**Picking a candidate from films with (110) faces by ionisation energy**

Which of these 9 films with (110) faces has an ionisation energy of 6.936 eV, to within 0.070 eV? We find out by calculating candidates one after another with rSCAN in VASP 6.6.1. All structures used here come from an earlier relaxation with PBE.

The band gap for each candidate is already known from earlier calculations:

| candidate | crystal structure | film | band gap (eV) |
|---|---|---|---|
| AlAs(110) | – | 10 Å, As at the surface | 1.109 |
| LiBO2(110) | I-42d | 7.4 Å | 6.206 |
| InN(110) | zinc blende | 14.3 Å | 0.415 |
| TaAlO4(110) | I4_1md | 9.2 Å | 3.494 |
| AgGaS2(110) | I-42d | 4.1 Å | 2.759 |
| Ba2Te3(110) | I4_1md | 7.0 Å | 0.912 |
| CsI(110) | CsCl type | 16.5 Å | 3.944 |
| AlSb(110) | zinc blende | 6.6 Å | 0.195 |
| Na2BrF(110) | P4/mmm | 11.2 Å | 5.193 |

Earlier work on films with (110) faces gives a useful rule of thumb: larger band gap, mostly higher ionisation energy. That is what steers the next pick.

1. First up is CsI(110), with an ionisation energy of 5.230 eV.
2. The result is below target, so a larger band gap is called for. LiBO2(110) has 6.206 eV and comes out at 6.899 eV.

The search is done, since this crystal is the match. Total: two runs.